Using VASP and PBE, we sought the biaxial strain in the (0001) plane at which the mean nearest-neighbour distance of Hf2AlW2C3 (P-3m1) comes to 2.2948 Å, with a tolerance of 0.0030 Å. Runs are available only at -3, -1.5, 0, +1.5 and +3 %.

First result: 2.2802 Å, at 0 %. Because stretching a crystal usually moves its atoms apart, a result that is too low points to +1.5 %. That run gives 2.2932 Å. The result is within tolerance, which ends the search after two runs.